Runs with SevenNet-l3i5+D3(BJ) in SevenNet are used to find the shear strain between [11-20] and [1-100] that brings the mean nearest-neighbour distance of Li2TaNbO6 (R-3) to 1.993 Å, within 0.001 Å. Calculations are available only at 0, +1.5, +3 and +4.5 %.

The first run, at 0 %, gives 1.995 Å. At the first setting, which lies at one end of those available, the value is too high. It follows that the next candidate is +1.5 %. This run gives 1.993 Å. That is close enough to 1.993 Å. The search needed two runs in all.